### Finding the thickness of a film with (100) faces that gives TiNi4W (C2/m) the wanted density of states near the Fermi level

To find at which thickness of a film with (100) faces the density of states near the Fermi level of TiNi4W (C2/m) comes to 0.95 states/eV per atom, within 0.03 states/eV per atom, we ran calculations with PBE in GPAW. Runs are possible at 3.9, 7.8, 11.7 and 15.7 Å and at no other setting.

The search begins at 3.9 Å. The result is 1.36 states/eV per atom. The starting setting sat at the edge of what is available, and the value it produced is too high. That leaves only settings on one side. Running 7.8 Å next gives 1.14 states/eV per atom. The value approached the target without reaching it, so the next run moves on to 11.7 Å. It gives 0.95 states/eV per atom. This meets the tolerance, and no further runs are needed.

For reference, all runs are collected in the following table in the order they were made.

| thickness (Å) | DOS within 0.2 eV of the Fermi level (states/eV per atom) |
|---|---|
| 3.9 | 1.36 |
| 7.8 | 1.14 |
| 11.7 | 0.95 |